The task: find the biaxial strain in the (11-20) plane at which Si2Ge3C (P3m1) has a mean nearest-neighbour distance of 2.152 Å, give or take 0.001 Å. Each trial is a PBEsol calculation run in GPAW. Keep in mind that results can be obtained for -1, 0, +1 and +2 % only, so those are the settings we can check.

As a starting point we take 0 %, which gives 2.166 Å. The value so far is too high. Since stretching a crystal usually moves its atoms apart, the next setting should be -1 %. It gives 2.152 Å. This is within the tolerance, so the search ends here.